Here we search for the biaxial strain in the (001) plane that brings the mean nearest-neighbour distance of Si2N2O (Cmc2_1) to 1.657 Å within 0.001 Å, using PET-MAD-S 1.6 in UPET. Our choice is restricted to -4.5, -3, -1.5 and 0 %, because these are the only settings at which a run can be done.

The starting run at 0 % comes out at 1.663 Å. The current value is too high, and since stretching a crystal usually moves its atoms apart, we choose -3 % for the next run. It yields 1.653 Å.

A straight line through the last two runs reaches the target at about -1.8 %. The nearest setting available is -1.5 %, and it gives 1.657 Å. With this, we are within the tolerance of the target, and no further runs are needed.